One of 8 point defects in crystals that contain germanium with a substitution energy of 5.302 eV, within a tolerance of 0.200 eV, is sought. The candidates are calculated in turn with SevenNet-l3i5+D3(BJ), using SevenNet. The change in volume per atom of each candidate is known from earlier calculations and is listed in the table below.

```
candidate  crystal structure                                                                defect  change in volume (%)
GeS2                P4_2/nmc                                            Cr-doped, cell of 24 atoms                 −1.83
GeSn3O8                 Immm                                            Sb-doped, cell of 24 atoms                  1.51
Si3Ge3N8                 P-6                                            In-doped, cell of 28 atoms                  5.94
La2MgGeO6                R-3                                            Si-doped, cell of 40 atoms                 −1.48
GeSnSe3S                P3m1  Bi-doped, −1.6% biaxial strain in the (0001) plane, cell of 24 atoms                 −0.42
ZrHfGe2O8              I-4m2                                            Sb-doped, cell of 36 atoms                  2.16
Ge                  P6_3/mmc                                            Si-doped, cell of 36 atoms                 −0.42
Ge3N4                   P31c                                             O-doped, cell of 28 atoms                  1.57
```

For point defects in crystals that contain germanium, a larger change in volume per atom has mostly been found to go with a higher substitution energy in earlier results, and the choice of the next candidate is guided accordingly. The search begins with Si-doped La2MgGeO6, and its substitution energy is found to be −2.949 eV. To raise the result, a crystal with a larger change in volume per atom is required, and Sb-doped ZrHfGe2O8, with 2.16 %, is selected. It gives 2.585 eV. The value is too low. The next candidate is therefore In-doped Si3Ge3N8, whose change in volume per atom is larger, at 5.94 %, and for which 5.400 eV is obtained. The result lies within the tolerance of the target, so this is the crystal that was looked for, and the search is concluded after three runs.